Searching films with (100) faces that contain oxygen for a target ionisation energy

The task: find one of 12 films with (100) faces that contain oxygen whose ionisation energy is 5.3 eV, within 0.1 eV. We calculate candidates one by one with PBE in VASP.

Earlier calculations give the mean nearest-neighbour distance of each candidate. The table lists them.

\begin{tabular}{lrrr}
\hline
candidate & crystal structure & film & mean nearest-neighbour distance (Å) \\
\hline
CsNa2BO3(100) & Pmmn & 14.7 Å & 1.8983 \\
Na2La2Sb2O(100) & Imm2 & 4.7 Å & 2.6632 \\
YNbO4(100) & P2\_1 & 15.6 Å & 2.0023 \\
TaNbO5(100) & Pmn2\_1 & 3.9 Å & 1.8562 \\
HfTiO4(100) & P-42\_1m & 7.1 Å & 1.9163 \\
ZrHfO4(100) & Pmmn & 5.4 Å & 2.0638 \\
KLaPdO3(100) & C2/m & 6.5 Å & 2.2700 \\
Sr2ZrHfO6(100) & I4/m & 5.8 Å & 2.0984 \\
ScTaO4(100) & Cmmm & 13.4 Å & 1.9325 \\
Sr2TiSnO6(100) & I4/m & 8.5 Å & 2.0566 \\
SrHfO3(100) & I4/mcm & 5.8 Å & 2.0955 \\
SrZrO3(100) & Pnma & 5.9 Å & 2.0962 \\
\hline
\end{tabular}

The choice follows a trend from earlier results for films with (100) faces that contain oxygen: a larger mean nearest-neighbour distance mostly comes with a lower ionisation energy.

ScTaO4(100) goes first. It gives 6.7 eV. Too high. Sr2ZrHfO6(100) has a larger mean nearest-neighbour distance, 2.0984 Å. Its result is 5.3 eV. This is the crystal we are looking for, so the search ends.